For CaSe (rock salt), the lattice parameter a is to be brought to 5.952 Å, within 0.020 Å, by choice of share of Se replaced by Te. Each run is a calculation with PBEsol+D3(BJ) in SIESTA. Runs can be carried out at 0, 25, 50, 75 and 100 % and at no other setting.

The search begins at 0 %, where the value is 5.800 Å. The first run lies at a limit of the range, and its result is too low. Only one direction is left. The run at 25 % gives 5.914 Å. Right direction, too short a step. The next run, at 50 %, gives 6.022 Å. No setting meets the tolerance. The target 5.952 Å lies between the results for 25 % and 50 %, which are neighbours, but neither result is close enough. The closest is 25 %, with 5.914 Å. A straight line between the two results reaches the target at about 34 %.